The task is to find, among 8 crystals that contain silicon, a crystal with a maximum zone-centre phonon frequency without LO shift of 430.24 cm⁻¹, to within 20.00 cm⁻¹, calculating one candidate at a time with PBEsol in GPAW.

Each candidate's mean nearest-neighbour distance is already known from earlier calculations, and the table below lists them:

| candidate | structure | mean nearest-neighbour distance (Å) |
|---|---|---|
| HfSi3O8 | Cmmm | 1.82 |
| CdSiCS | P3m1 | 2.08 |
| Co2IrSi3 | P4/mmm | 2.42 |
| Si2Ge3Sn | Imm2 | 2.44 |
| Li2SiTe3 | Imm2 | 2.56 |
| TiSiO4 | F-43m | 1.66 |
| MgSi2 | CdI2 type | 2.52 |
| SiPbC2 | R3m | 1.97 |

What guides the choice is a trend in earlier results for crystals that contain silicon: where the mean nearest-neighbour distance is larger, the maximum zone-centre phonon frequency without LO shift is mostly lower.

Our first pick is Si2Ge3Sn. It comes out at 400.03 cm⁻¹.

We're below the target, so we pick Co2IrSi3, whose mean nearest-neighbour distance of 2.42 Å is smaller. That gives 417.12 cm⁻¹.

That matches the target of 430.24 cm⁻¹, so this is the crystal the search was after.